The question was which of 11 crystals of space group I-42d would reach a volume per atom of 25.5 Å³, to within 0.6 Å³. To answer it, the volume per atom was calculated for one candidate after another with PET-OMat-S, using UPET.

The known mean atomic mass of the candidates is listed in the next table.

```
candidate  mean atomic mass (u)
LiInS2                    46.47
ZnCdTe2                  108.25
MgSnP2                    51.24
Lu2GeTe                  137.54
AgPN2                     41.71
SnSe2                     92.22
NaInSe2                   73.94
MgGeP2                    39.72
AlCuS2                    38.66
MgPbP2                    73.36
GaAgSe2                   83.88
```

Since earlier results for crystals of space group I-42d mostly paired a higher mean atomic mass with a larger volume per atom, this was used to decide which candidate to try.

The first candidate was MgPbP2, with a calculated volume per atom of 27.2 Å³.

Since the result was above the target, I moved to a lower mean atomic mass and took MgSnP2 (51.24 u). This gave 25.6 Å³.

This matched the target of 25.5 Å³, and the search was stopped.